Locating a target volume per atom within a set of crystals of two elements

We sought which of 13 crystals of two elements has a volume per atom of 14.4 Å³, within 0.7 Å³, calculating the volume per atom one candidate at a time with PW91 in GPAW 26.7.0.

The table below gives the known mean atomic mass for all candidates.

```
candidate    structure  mean atomic mass (u)
NiSb         NiAs type                  90.2
TiGa            P4/mmm                  58.8
ScB2            P6/mmm                  22.2
NiP2              C2/c                  40.2
CoSi2         fluorite                  38.4
CdSe         rock salt                  95.7
GaSb       zinc blende                  95.7
GeO2            P3_221                  34.9
NbTe4           P4/mcc                 120.7
AlAs       zinc blende                  51.0
GeSn       zinc blende                  95.7
SiGe              Pmma                  50.4
InF3              R-3c                  43.0
```

In earlier results for crystals of two elements, crystals with a higher mean atomic mass mostly had a larger volume per atom as well, which guides the selection here. Calculated first, GaSb has a volume per atom of 29.8 Å³. The value lies above the target, and the next candidate, ScB2, has a lower mean atomic mass of 22.2 u. It yields 10.0 Å³. A linear estimate from the last two results places the target near a mean atomic mass of 38.5 u. The closest remaining candidate is CoSi2, with 38.4 u. It gives 12.9 Å³. On a linear estimate, the target should be met at a mean atomic mass near 46.8 u. SiGe, with a mean atomic mass of 50.4 u, is the nearest of the remaining crystals and gives 22.0 Å³. On a linear estimate from the two most recent results, the target corresponds to a mean atomic mass near 40.4 u. The closest remaining candidate is NiP2, at 40.2 u. Its result is 15.0 Å³. As this value agrees with 14.4 Å³ within the tolerance, this is the crystal sought, and the search ends here.